Finding the thickness of a hydrogen-capped film with (100) faces that gives GeSn (Pmma) the minimum direct gap we want

This example shows how to search for the thickness of a hydrogen-capped film with (100) faces that brings the minimum direct gap of GeSn (Pmma) to 1.204 eV, within 0.060 eV. Each run is a PBEsol calculation in VASP 6.6.1. Only the following settings are available for the runs: 4.3, 6.5, 8.6 and 10.8 Å.

Our first calculation is at 4.3 Å. The result is 1.756 eV. Our first run sat at one end of the range of settings, and the value it gave was too high. The only way forward is towards the other end, so we try 8.6 Å next and obtain 0.765 eV.

The results at 4.3 Å and 8.6 Å lie on either side of the target, so we choose 6.5 Å, between them, and get 1.183 eV. That is close enough to the target of 1.204 eV, and we can stop.